A target maximum zone-centre phonon frequency without LO shift sought within crystals that contain aluminium

The question addressed here is which of 11 crystals that contain aluminium reaches a maximum zone-centre phonon frequency without LO shift of 304.4 cm⁻¹, with a tolerance of 10.0 cm⁻¹. It is answered by calculating the maximum zone-centre phonon frequency without LO shift with PBE in CP2K, candidate by candidate. The values of the mean atomic mass, known beforehand for all candidates, are given in the table below.

| candidate | structure | mean atomic mass (u) |
|---|---|---|
| AlGaCu2O4 | P-3m1 | 36 |
| CsAlTeS | Pmm2 | 80 |
| Sc3AlGe | Pm-3m | 47 |
| TaAlOs2 | Heusler | 147 |
| Al2CuRh | P2/m | 55 |
| AlGaInAs3 | P3m1 | 73 |
| Al2GaInSb4 | Pmm2 | 91 |
| Al3AsP2 | I-4m2 | 36 |
| ScAlO3 | R32 | 24 |
| AlBP2 | P-4m2 | 25 |
| ZnAl | WC type | 46 |

For crystals that contain aluminium, previous results show a tendency for the maximum zone-centre phonon frequency without LO shift to be lower where the mean atomic mass is higher. This is used to guide the search.

Al3AsP2 is taken as the starting candidate, and its maximum zone-centre phonon frequency without LO shift is found to be 433.5 cm⁻¹. Too high, so Al2CuRh is tried next, with a higher mean atomic mass of 55 u. Its result is 356.5 cm⁻¹. A straight line through the last two results puts the target at a mean atomic mass of about 68 u. Among the remaining candidates, AlGaInAs3 comes nearest, with 73 u, and it gives 349.2 cm⁻¹. With the value too high, CsAlTeS is chosen next for its higher mean atomic mass of 80 u. The calculation returns 386.3 cm⁻¹. Contrary to expectation, CsAlTeS gives a value further from the target. The mean atomic mass is evidently not the only factor, and the search proceeds. With the value too high, Al2GaInSb4 is chosen next for its higher mean atomic mass of 91 u. The calculation returns 310.6 cm⁻¹. This is close enough to the target of 304.4 cm⁻¹, and the search concludes with this crystal after five runs.